# Formation energy of crystals of space group C2/m: screening for a target value

One candidate at a time, PBE calculations in VASP 6.6.1 are used to find which of 16 crystals of space group C2/m reaches a formation energy of -1.236 eV/atom, to within 0.100 eV/atom.

For every candidate the mean atomic mass is known beforehand. It is given below.

```
candidate   mean atomic mass (u)
Sc4In3N7                   44.45
HfTi3N4                    47.26
Cr3AuGe6                   78.87
Lu6TaNbO14                 70.35
Ba3Ge7Pb2                 111.23
YScIn2N4                   52.44
Sr2ZrAs4C                  72.27
Li2P3                      21.36
NdHoFeSi2                  84.24
Nb2V2WMo                   94.58
Co2Pd3As                   85.34
GdGaO3                     54.99
Pr3CoGe3                   99.94
CoIr2Ru                   136.11
Mg4HfSiO8                  30.84
Li3SbAs2O6                 32.37
```

Among crystals of space group C2/m, earlier results indicate that a higher mean atomic mass mostly goes with a higher formation energy. The choice of candidates was guided by this. Starting with Sr2ZrAs4C, a formation energy of -0.105 eV/atom is obtained. Since the result is too high, Sc4In3N7 follows, its mean atomic mass being lower at 44.45 u. It gives -0.923 eV/atom. By the linear estimate, the mean atomic mass should be about 33.80 u. Nearest among the remaining crystals: Li3SbAs2O6, 32.37 u, giving -1.253 eV/atom. This result meets the target of -1.236 eV/atom, so the crystal sought has been found, after three runs.